**Lattice parameter b of GaInN2 (Pm) versus share of Ga replaced by Al: search for a target value**

We search for the share of Ga replaced by Al that brings the lattice parameter b of GaInN2 (Pm) to 3.3642 Å, within 0.0030 Å, using PBE calculations in VASP. The available settings are limited to 0, 25, 50, 75 and 100 %.

Starting at 75 %, the result is 3.3488 Å. Since the value is too low and one point gives no direction, 25 % is tried next, giving 3.3770 Å.

A straight line through the two latest results meets the target near 48 %, so 50 % is run next. It gives 3.3630 Å. This is within tolerance of the target, 3.3642 Å, and the search ends after three runs.